Among 14 crystals that contain niobium, I wanted one with a bulk modulus of 72.42 GPa, to within 8.00 GPa. The bulk modulus was calculated with PET-OMat-S in UPET for one candidate at a time.

The formation energy of each candidate is already known from earlier calculations, and I list it in the table below.

```
candidate,formation energy (eV/atom)
Cs3NbAl2Ge3 (P-62m),0.1610
Nb3Co3Si2GeSn (Pm),-0.3047
NbVC (P3m1),-0.4479
TaNbMo (P3m1),-0.0742
Ta3NbC2 (P3m1),-0.6038
ZrNb2MoN4 (Cm),-0.9187
ScNbSi2 (Amm2),-0.3820
NbVCrN3 (P-62m),-0.8489
TaNb5W6 (Cm),-0.0335
TaNb4W2Mo3 (Amm2),-0.0548
Ti3Nb2VN6 (Amm2),-1.3667
NbCr2Ga (Ama2),0.0156
TiNb2CN2 (P-6m2),-0.9607
Ti3TaNb4Ru8 (P4mm),-0.4087
```

The choice follows a trend seen earlier among crystals that contain niobium, where a higher formation energy mostly goes with a lower bulk modulus. I began with NbVC and got 207.12 GPa. To bring the value down I chose NbCr2Ga, with a higher formation energy (0.0156 eV/atom). It gives 148.03 GPa. Since the result is above the target, I picked Cs3NbAl2Ge3, with a higher formation energy of 0.1610 eV/atom. Its result is 26.63 GPa. After three runs, the search ends without a match. Going by the results so far and the rule I used to pick candidates, the crystal I am after should have a formation energy between 0.0156 eV/atom and 0.1610 eV/atom, but none of the untried candidates falls in that range. The closest I got was Cs3NbAl2Ge3, at 26.63 GPa.